### Finding the pressure that gives ZrSiO4 (I4_1/amd) the wanted elastic constant C33

We want to know at what pressure the elastic constant C33 of ZrSiO4 (I4_1/amd) comes to 562.73 GPa, give or take 5.00 GPa. To find out, we run PBEsol in VASP 6.6.1. You can pick from 0, 5, 10 and 20 GPa, and no other settings are possible for the runs.

The first run, at 0 GPa, gives 465.40 GPa. The first run, at the outermost setting, gave a value that is too low. With that, the search can only move in one direction. Next comes 10 GPa, with a result of 517.09 GPa. From the last two runs, a linear estimate puts the target at roughly 18.8 GPa. We run at 20 GPa, as close as we can get, and obtain 563.77 GPa. That falls within the tolerance, so the search is finished.